# ZrNb2Pb3O9 (P4mm): finding the strain along [001] under uniaxial stress that gives the wanted density

The density of ZrNb2Pb3O9 (P4mm) should come to 8.27 g/cm³ (tolerance 0.01 g/cm³). The strain along [001] under uniaxial stress is varied, and each setting is calculated with r2SCAN in the unnamed plane-wave code. Calculations are limited to -0.8, 0, +0.8 and +1.6 %.

Beginning with 0 %, the value comes out at 8.32 g/cm³. Current value too high. As stretching a crystal usually lowers its density, +0.8 % is the setting to try now. It gives 8.29 g/cm³. Straight-line estimate: +1.33 %. The run at +1.6 %, nearest to it, yields 8.26 g/cm³. This meets the target of 8.27 g/cm³. Search ends.

In the order they were carried out, the runs were as follows.

```
strain (%),density (g/cm³)
0,8.32
0.8,8.29
1.6,8.26
```